Finding the biaxial strain in the (0001) plane that gives WMoS4 (P-6m2) a chosen volume per atom

Runs with PBE+D3(BJ) in GPAW are used to find the biaxial strain in the (0001) plane that brings the volume per atom of WMoS4 (P-6m2) to 17.9 Å³, within 0.1 Å³. The choice is limited to -1, 0, +1 and +2 %, since runs are possible only there.

A first run at 0 % yields 17.3 Å³. The value so far is too low. Since stretching a crystal usually gives it more volume, the next setting is +1 %, which gives 17.6 Å³.

A straight line through the last two runs reaches the target at about +2.0 %. The nearest available setting, +2 %, gives 17.9 Å³. This is within the tolerance, so the search ends after three runs.